Tuning the band gap of AuPS4 (I-4) by thickness of a film with (100) faces

Calculations with PBE in the unnamed plane-wave code are used to find the thickness of a film with (100) faces at which AuPS4 (I-4) attains a band gap of 1.092 eV, to within 0.040 eV. Runs can be carried out at 6.6, 9.8, 13.1 and 16.4 Å, and at no other setting.

A first calculation at 16.4 Å yields 0.260 eV.

The value from the first run, made at the end of the available range, is too low. The search accordingly moves to the settings that remain on one side, beginning with 9.8 Å, which gives 0.654 eV.

Because the previous step fell short, the setting is advanced to 6.6 Å. The result is 1.080 eV.

The result therefore matches the target of 1.092 eV within the tolerance, and no further runs are needed.